**Target elastic constant C12 among crystals that contain molybdenum**

The aim is to find a crystal among 15 crystals that contain molybdenum whose elastic constant C12 is 80 GPa, accurate to 5 GPa. Candidates are run one at a time with PET-MAD-S 1.6 in UPET 0.3.1. The volume per atom of each candidate is already known from earlier calculations and is listed below.

| candidate | structure | volume per atom (Å³) |
|---|---|---|
| MgMoO4 | I4_1/a | 10.91 |
| MoN | WC type | 10.10 |
| TiAlMo2C2 | P6_3/mmc | 12.21 |
| Nb7Mo | I4/mmm | 17.89 |
| AlGaMo6 | Pm-3 | 15.15 |
| TiMoC | P31m | 12.65 |
| NbMoSiC | R3m | 13.49 |
| Al3Mo2 | I4/mmm | 15.38 |
| Nb5MoB3C3 | P3m1 | 11.65 |
| Nb2Mo3N5 | P-6m2 | 10.42 |
| W2MoSi3Ge3 | I4mm | 14.17 |
| NbMoN2 | P4/mmm | 10.49 |
| VMoSe5 | I4mm | 35.31 |
| WMoC | I-4m2 | 12.43 |
| HfMoC | P3m1 | 13.91 |

For crystals that contain molybdenum, previous results suggest that the elastic constant C12 is usually lower when the volume per atom is larger. This steers the search. The first candidate is W2MoSi3Ge3, and its elastic constant C12 comes out as 110 GPa. This is above the target, so we move to a crystal with a larger volume per atom, namely Nb7Mo (17.89 Å³), which gives 114 GPa. The result for Nb7Mo has moved away from the target, against the rule of thumb, so the volume per atom is clearly not all that counts. The search continues. Since the value is too high, a crystal with a larger volume per atom comes next. That is VMoSe5, at 35.31 Å³, and it yields 81 GPa. The result meets the target of 80 GPa, so this is the crystal we wanted.